Dependence of the in-plane stress of Hg4Se3S (P-43m) on biaxial strain in the (001) plane

For Hg4Se3S (P-43m), the biaxial strain in the (001) plane that gives an in-plane stress of -1.8 GPa within 0.2 GPa is determined with Stillinger-Weber, using LAMMPS. The available settings are limited to -2.4, -1.2, +1.2 and +2.4 %.

The first run, at +2.4 %, gives 1.5 GPa. The value obtained so far is too high. Since more stretching needs more tensile stress, +1.2 % was run next, and 0.8 GPa was obtained. A straight line through the last two runs reaches the target at about -3.3 %. The nearest available setting, -2.4 %, gives -1.7 GPa. This is within the tolerance, and the search ends after three runs.